**GaAlP2 (P-4m2): maximum zone-centre phonon frequency without LO shift controlled by pressure**

For GaAlP2 (P-4m2), the pressure is sought at which the maximum zone-centre phonon frequency without LO shift comes to 447.6 cm⁻¹ (within 1.0 cm⁻¹). The runs use r2SCAN in the unnamed plane-wave code. Runs are possible only at the following settings: 0, 1.5, 3 and 4.5 GPa.

At 0 GPa the first run gives 438.5 cm⁻¹. With the first run at the edge of the range already too low, the remaining candidates all lie on one side. The next is 3 GPa, with 457.3 cm⁻¹.

A straight line through the last two runs reaches the target at about 1.5 GPa. The nearest available setting is 1.5 GPa, which gives 448.1 cm⁻¹. The result is close enough to 447.6 cm⁻¹, and the search is complete after three runs.